The search covers 11 crystals with the rock-salt structure and seeks a longitudinal speed of sound of 3.9 km/s, within 0.1 km/s. Each step is one r2SCAN calculation in the unnamed plane-wave code.

Already known for every candidate is its mean atomic mass:

```
candidate  mean atomic mass (u)
GeTe                      100.1
GeSe                       75.8
SiSn                       73.4
ScBi                      127.0
CdS                        72.2
ZnTe                       96.5
GeS                        52.3
InAs                       94.9
AgBr                       93.9
TaGe                      126.8
TiP                        39.4
```

Earlier results for crystals with the rock-salt structure show that those with a higher mean atomic mass mostly have a lower longitudinal speed of sound. This guides the choice.

InAs is calculated first and gives 4.1 km/s. The value exceeds the target, so the choice moves to a higher mean atomic mass. GeTe (100.1 u) gives 4.3 km/s. GeTe moved the result away from the target, against the rule of thumb. So mean atomic mass is not all that counts. The search continues. Since the value is too high, the next candidate has a higher mean atomic mass: TaGe, with 126.8 u. Result: 4.7 km/s. TaGe does not follow the guide, as its result moved away from the target. So more than mean atomic mass matters, and the search continues. Since the value is too high, the next candidate has a higher mean atomic mass: ScBi, with 127.0 u. Result: 3.8 km/s. With this result the target 3.9 km/s is met, and this crystal is the answer.